## Looking through films that contain nickel for the right maximum atomic spin moment

The question was which of these 11 films that contain nickel reaches a maximum atomic spin moment of 3.962 μB, give or take 0.100 μB. I worked through them one by one with LDA in SIESTA. The structures themselves come from an earlier relaxation with PBE. From earlier calculations, the density of states near the Fermi level of each candidate is already known:

```
candidate      crystal structure                     film  DOS within 0.2 eV of the Fermi level (states/eV per atom)
MnNi2Sn(110)             Heusler                    4.3 Å                                                      0.790
NiPd5(10-10)               P-3m1                    9.6 Å                                                      2.026
MnFeNi2(110)              P4/mmm                    3.7 Å                                                      1.010
MnAlNi(11-20)           P6_3/mmc                    6.2 Å                                                      1.000
NiPt(110)                 P4/mmm                    7.7 Å                                                      1.734
Ni5Pt(110)                  Pmmm                    8.4 Å                                                      1.828
Ni2AuIr(110)                Pmmm                    8.7 Å                                                      1.718
FeNiPt(11-20)               P3m1                    4.0 Å                                                      1.235
Mg7Ni2O9(110)                  –  14 Å, Ni at the surface                                                      0.377
Fe3Ni2Pt(100)               Cmmm                    3.7 Å                                                      1.052
Ni2Cu(11-20)           CdI2 type                    3.8 Å                                                      1.682
```

Among films that contain nickel, a higher density of states near the Fermi level has mostly gone with a smaller maximum atomic spin moment in earlier results. I let that steer which candidate to try.

First up was Ni5Pt(110), at 0.722 μB. Too low. Next I took MnNi2Sn(110), whose density of states near the Fermi level is lower (0.790 states/eV per atom), and got 3.897 μB. So this is the crystal I was looking for, and I stopped after two runs.